Which of 9 crystals that contain sulfur has an electronic permittivity of 4.705, within 0.200? We calculate the electronic permittivity with PBE in VASP 6.6.1, one candidate at a time.

For each candidate, the band gap is already known from earlier calculations:

```
candidate,band gap (eV)
SrSO3 (P2_1/m),4.501
MgCdS2 (R-3m),1.375
Na3SbS4 (I-43m),1.917
BaPbSeS (R3m),1.689
Ca2SeS (P-6m2),2.621
Ti2SN2 (Cmc2_1),1.306
Zn4Se3S (P-43m),1.306
Li2Be2CS (P4mm),1.471
CsLuS2O8 (C2/m),5.595
```

To choose among the candidates, the search uses what earlier results show for crystals that contain sulfur, namely that a larger band gap mostly comes with a lower electronic permittivity.

Starting with MgCdS2, we find an electronic permittivity of 6.885. Since the value is too high, we choose Ca2SeS, with a larger band gap of 2.621 eV. The calculation gives 4.175. From a straight line through the last two results, the target corresponds to a band gap of about 2.377 eV. Of the crystals left, Na3SbS4 (1.917 eV) fits best and returns 4.725. So the search ends here, with the crystal it looks for.